### Searching among crystals that contain silicon for a wanted density

Among 12 crystals that contain silicon, we look for one with a density of 8.450 g/cm³, to within 0.100 g/cm³. Calculations use CHGNet 0.3.0+D3(BJ) in the chgnet package, one candidate per run.

The mean atomic mass of each candidate is already known and listed below:

```json
[
  {"candidate": "MgSiN2", "structure": "Pna2_1", "mean atomic mass (u)": 20},
  {"candidate": "Si2GeN4", "structure": "P2_1/m", "mean atomic mass (u)": 26},
  {"candidate": "Zr2SiSnO8", "structure": "I-4m2", "mean atomic mass (u)": 38},
  {"candidate": "SiC", "structure": "P3m1", "mean atomic mass (u)": 20},
  {"candidate": "Si3N4", "structure": "P6_3/m", "mean atomic mass (u)": 20},
  {"candidate": "SiGeN2O", "structure": "Cm", "mean atomic mass (u)": 29},
  {"candidate": "CaSiO3", "structure": "cubic perovskite", "mean atomic mass (u)": 23},
  {"candidate": "MgSiAs2", "structure": "I-42d", "mean atomic mass (u)": 51},
  {"candidate": "HfSi2SnO8", "structure": "Pm", "mean atomic mass (u)": 40},
  {"candidate": "Sc2Si2O7", "structure": "C2/m", "mean atomic mass (u)": 23},
  {"candidate": "RhSi", "structure": "P2_13", "mean atomic mass (u)": 65},
  {"candidate": "Si2GeO6", "structure": "C2", "mean atomic mass (u)": 25}
]
```

The choice is guided by earlier results for crystals that contain silicon, where a higher mean atomic mass mostly went along with a higher density. Candidate one: Si3N4. Result: 3.191 g/cm³. Because the result is too low, RhSi is calculated next. Its mean atomic mass of 65 u is higher, and it yields 8.516 g/cm³. The result is close enough to 8.450 g/cm³, so we have found the crystal we were after.